We look for a crystal with a band gap of 3.24 eV, allowing 0.10 eV, among 8 crystals of space group Pmma that contain oxygen. One candidate at a time is calculated with PBE in CP2K. Before these calculations, the structures had been relaxed with another method, r2SCAN.

The following table gives the known mean atomic mass of every candidate.

| candidate | mean atomic mass (u) |
|---|---|
| LaTiNO2 | 47 |
| SiGeO4 | 27 |
| LaZrNO2 | 55 |
| HfSiO4 | 45 |
| LaHfNO2 | 73 |
| ZrTiO4 | 34 |
| TiSiO4 | 23 |
| ZrSiO4 | 31 |

Earlier data on crystals of space group Pmma that contain oxygen show a tendency that helps here. Those with a higher mean atomic mass mostly have a smaller band gap, and the next candidate is chosen accordingly.

The search starts with ZrTiO4, which gives 2.03 eV. That is too low, so the next candidate has a lower mean atomic mass: TiSiO4, with 23 u. It gives 3.29 eV. The search ends with this crystal, after two runs.